Screening crystals that contain vanadium for a target formation energy

To find a crystal among 12 crystals that contain vanadium with a formation energy of -0.4657 eV/atom, within 0.0300 eV/atom, the candidates were calculated one by one with PBE, using GPAW.

The table below lists the volume per atom of the candidates, as obtained in earlier calculations.

| candidate | volume per atom (Å³) |
|---|---|
| VW2Si5Ge (Cm) | 13.7 |
| Ta4NbVC2N4 (P3m1) | 10.8 |
| TaVTeSe7 (P1) | 23.3 |
| TaV (P2_1/m) | 16.1 |
| TiNbVN3 (C2/c) | 9.8 |
| V6FeGe (Pm-3) | 13.1 |
| VN (zinc blende) | 11.0 |
| VWC (Pna2_1) | 11.8 |
| Ta2NbV2CrC4 (Pm) | 11.5 |
| TaVTe4Se4 (P2) | 26.0 |
| V2WGe6 (C222) | 15.1 |
| V5P4Br4 (Cm) | 19.0 |

In selecting candidates, I relied on the trend found earlier for crystals that contain vanadium: those with a larger volume per atom mostly showed a higher formation energy.

1. First, V2WGe6 was calculated, with a result of -0.0865 eV/atom.
2. The value exceeded the target, and TiNbVN3, whose volume per atom of 9.8 Å³ was smaller, was calculated next. It gave -1.2107 eV/atom.
3. The last two results, joined by a straight line, pointed to a volume per atom of about 13.3 Å³. The nearest remaining candidate, V6FeGe with 13.1 Å³, gave -0.2406 eV/atom.
4. A straight line through the last two results gave about 12.3 Å³ for the volume per atom at the target. The candidate left closest to this was VWC, at 11.8 Å³, and it gave -0.3539 eV/atom.
5. Based on a linear estimate from the last two results, the target corresponded to a volume per atom of about 10.5 Å³. Next came Ta4NbVC2N4, the nearest remaining candidate (10.8 Å³), which gave -0.8340 eV/atom.
6. From the last two results, a straight line suggested a volume per atom of about 11.6 Å³. Among those left, Ta2NbV2CrC4 was nearest at 11.5 Å³, and its result was -0.4472 eV/atom.

With this result the crystal being looked for had been found, after six runs.